### Finding the share of Mg replaced by Al that gives Mg (hcp) a target lattice parameter a

At which share of Mg replaced by Al does the lattice parameter a of Mg (hcp) reach 2.8673 Å, within 0.0100 Å? This is answered here by calculations with EAM in LAMMPS 22 Jul 2025. For reference, the available settings are 0, 37.5, 87.5 and 100 %, and no others.

We begin at 100 %, which gives 2.8312 Å. Since the first run already used the outermost setting and fell short, only one side of the range is left to try. With 37.5 %, the value comes out at 3.1110 Å. The last two points define a straight line that meets the target at about 92 %. At 87.5 %, the closest available setting, the value is 2.8677 Å. With this, the target of 2.8673 Å is reached within the tolerance, and no further runs are needed.

All runs described so far appear in the following table, in the order they were carried out.

\begin{tabular}{lr}
\hline
share replaced (\%) & a (Å) \\
\hline
100 & 2.8312 \\
37.5 & 3.1110 \\
87.5 & 2.8677 \\
\hline
\end{tabular}